# Finding a crystal with a wanted formation energy among crystals that contain tin

There are 12 crystals that contain tin to choose from, and the one wanted has a formation energy of -1.15 eV/atom, to within 0.09 eV/atom. Its formation energy is found by calculations with PBE+U in VASP, done for one candidate after another. For every candidate, the mean atomic mass is already available, as shown below.

```
candidate    structure  mean atomic mass (u)
SrMn3Sn4O12       Im-3                    46
Cr3Sn4PbO12       Im-3                    52
La3FeSnO8         Cmcm                    55
Ni2Sn3O8            C2                    46
EuGe2SnP3       Pmc2_1                    73
GdTbOs2Sn4        Immm                   146
Mn3SnO7         P2_1/m                    36
Gd12Mn6Sn         Im-3                   123
NiSnF4            C2/c                    42
CoAg2SnO4           Pc                    57
Gd2Co3Sn5         Ibam                   108
EuPdSn            Pnma                   126
```

For crystals that contain tin, previous calculations suggest that a higher mean atomic mass usually goes together with a higher formation energy. The search made use of this trend.

GdTbOs2Sn4 is calculated first, with a result of -0.26 eV/atom.

Since the result is above the target, a crystal with a lower mean atomic mass is chosen next. This is Gd2Co3Sn5, whose mean atomic mass is 108 u, and it gives -0.34 eV/atom.

The result lies above the target, so EuGe2SnP3 is tried next, as its mean atomic mass is lower (73 u). It gives -0.31 eV/atom.

Here the rule of thumb fails, because the result for EuGe2SnP3 moved away from the target. The mean atomic mass alone does not decide the outcome, so the search continues. Since the result is above the target, a crystal with a lower mean atomic mass is chosen next. This is NiSnF4, whose mean atomic mass is 42 u, and it gives -2.40 eV/atom.

A straight line through the two latest results points to a mean atomic mass near 61 u. The remaining candidate closest to this is CoAg2SnO4 (57 u). The calculation yields -1.10 eV/atom.

Since this lies within the tolerance, this crystal is the one being searched for.